To identify which of 11 crystals that contain hydrogen has a band gap of 3.79 eV within 0.20 eV, we calculate the candidates one at a time with r2SCAN in the unnamed code. We list the known mean atomic mass of all candidates below.

```
candidate  structure  mean atomic mass (u)
AlH3           Fd-3m                  7.50
K2MgH4        I4/mmm                 15.22
Ta4Re4H           P2                163.29
CsH        CsCl type                 66.96
BaHI          P4/nmm                 88.41
NaH        CsCl type                 12.00
Nb3Au2H        I-4m2                112.28
La2H3          P-3m1                 56.17
KHF2          I4/mcm                 19.53
Nb2H3          P-3m1                 37.77
AlH3            Pnnm                  7.50
```

For crystals that contain hydrogen, earlier results link a higher mean atomic mass to a smaller band gap in most cases, which directs the search. For BaHI, the first candidate, we obtain a band gap of 3.19 eV. Being below the target, this points to a crystal with a lower mean atomic mass, and CsH, at 66.96 u, yields 3.18 eV. For CsH, the value departs from the target instead of approaching it, so mean atomic mass only partly guides the choice. We proceed with further candidates. Being below the target, this points to a crystal with a lower mean atomic mass, and La2H3, at 56.17 u, yields 0.00 eV. With La2H3, the result moves the wrong way, against the rule of thumb. This means mean atomic mass does not account for everything, and we go on with the search. Since the result is too low, the next candidate has a lower mean atomic mass. For AlH3 (Fd-3m) (7.50 u), we obtain 3.86 eV. The result identifies this crystal as the one sought.